**Adjusting share of Ge replaced by As to reach a set lattice parameter a for SiGe (wurtzite)**

Task: find the share of Ge replaced by As at which the lattice parameter a of SiGe (wurtzite) reaches 3.922 Å, within 0.003 Å. Calculations use PBEsol in GPAW. The search is confined to 0, 5.56, 12.5 and 25 %, since runs are possible at these settings only.

Run 1 at 12.5 %: 3.931 Å. This is too high, and the direction is not yet known. A second run at 25 % gives 3.979 Å. The last step went the wrong way. The next run is on the other side, at 0 %, and gives 3.913 Å. Fitting a straight line to the last two results puts the target near 3.4 %. A run at 5.56 %, the nearest available setting, yields 3.924 Å. That meets the target of 3.922 Å within the set tolerance, so no further runs are needed.

Below is the complete list of runs, in the order in which they were performed.

```
share replaced (%)  a (Å)
12.5                3.931
25                  3.979
0                   3.913
5.56                3.924
```